Among 13 crystals of four elements, one with a refractive index at 193 nm of 1.797, within 0.040, was to be found. Candidates were calculated one at a time with r2SCAN in VASP 6.6.1.

Listed below is the band gap of each candidate, taken from earlier calculations.

```
candidate   structure  band gap (eV)
MgSn2SeS2      I4/mmm           0.65
BaHfAs2O8       P-3m1           4.58
Al2TeSeS           Cc           3.03
ZnCu2SiSe4      I-42m           0.81
GaInAg2S4       I-42m           0.86
Zr2TiMoN2        Amm2           0.00
AlGaTeS2         Pmm2           2.62
CdCu2SiSe4      I-42m           0.75
Mg2Zn3TeS4        R3m           0.69
GaInSbAs         Pmm2           0.00
Sr2SiGeO6        Pmma           1.70
Mg2Cu2AsP       P-6m2           0.00
ScInC3N6           Cm           1.85
```

In the search, use was made of earlier results for crystals of four elements, which show that a higher refractive index at 193 nm is mostly found together with a larger band gap. The first candidate taken was GaInAg2S4, and its refractive index at 193 nm came out as 2.524. To bring the result down, Zr2TiMoN2 was taken next, as its band gap of 0.00 eV is smaller. It gave 1.821. With this value the target of 1.797 is reached within the tolerance, and this crystal was taken as the answer after two runs.